Among 13 crystals of space group Im-3m, one with a Young's modulus of 218.32 GPa, within 8.00 GPa, is wanted. The calculations are done with MACE-MPA-0 in MACE 0.3.16, candidate by candidate. We start from the mean nearest-neighbour distance of each candidate, which earlier calculations have already provided:

```
candidate    mean nearest-neighbour distance (Å)
V7Pt                                        2.60
Ba4Hf3NbO12                                 2.26
Ti12AlIn3N4                                 2.27
TaW7                                        2.76
Ti3AlCo4                                    2.55
Ba4TiSn3O12                                 2.23
Ga4Fe                                       2.38
Sc4Al3Cu                                    2.91
Re3MoO12                                    1.89
Ca12SiSn3O4                                 2.62
Nb7W                                        2.85
Al12Ag3Au                                   2.86
Hf4Ni7Ge6                                   2.53
```

Earlier results for crystals of space group Im-3m show that those with a larger mean nearest-neighbour distance mostly have a lower Young's modulus. We use this to guide the choice of the next candidate.

For Al12Ag3Au, the first candidate, the calculated Young's modulus is 25.13 GPa. That is too low. Moving to a smaller mean nearest-neighbour distance, we take Ba4TiSn3O12, whose mean nearest-neighbour distance is 2.23 Å. Its result is 215.35 GPa. This crystal is the one we were looking for, so the search ends after two runs.